# Searching among crystals that contain fluorine for a chosen Debye temperature

Suppose we need a crystal with a Debye temperature of 388.26 K, within 10.00 K, and we have 12 crystals that contain fluorine to choose from. The Debye temperature is calculated with PBEsol in the unnamed code, one candidate at a time. For each candidate we also know the volume per atom from previous calculations. These values are collected in the following table.

| candidate | volume per atom (Å³) |
|---|---|
| Sr2NF (Fd-3m) | 18.433 |
| Cs2SnF6 (Fm-3m) | 21.252 |
| Ca2ClF3 (R3m) | 16.524 |
| Sc2BiF9 (Cmmm) | 18.531 |
| Sr2MnAlO5F (Pmmm) | 10.850 |
| RbCOF3 (P2_1/c) | 15.802 |
| Na3ClF2 (C2/m) | 15.649 |
| ThCs2F6 (P-62m) | 18.913 |
| RbBF4 (Cmcm) | 18.147 |
| Mg3ZnF8 (Immm) | 11.144 |
| K2Na3F5 (I4/mmm) | 15.278 |
| KZnF3 (cubic perovskite) | 13.309 |

To choose among the candidates, we rely on earlier results for crystals that contain fluorine. In those, a larger volume per atom has mostly been accompanied by a lower Debye temperature. We begin with Cs2SnF6, whose Debye temperature comes out as 137.60 K. To bring the value up toward the target, we pick a crystal with a smaller volume per atom, namely Ca2ClF3 with 16.524 Å³. It yields 373.18 K. A linear estimate from the last two results gives a volume per atom of about 16.221 Å³. The closest remaining candidate is RbCOF3, at 15.802 Å³. The result is 181.26 K. Contrary to the rule, RbCOF3 takes us further from the target. Clearly the volume per atom alone does not decide the outcome, so we carry on. Since the result is too low, the next candidate should have a smaller volume per atom. Mg3ZnF8, at 11.144 Å³, gives 532.99 K. Estimate by straight line: volume per atom ≈ 13.061 Å³. Next KZnF3 (13.309 Å³): 422.20 K. Since the result is too high, the next candidate should have a larger volume per atom. K2Na3F5, at 15.278 Å³, gives 387.48 K. With this result we have found the crystal we were after, and no further calculations are needed. In total, the search for 388.26 K took six runs.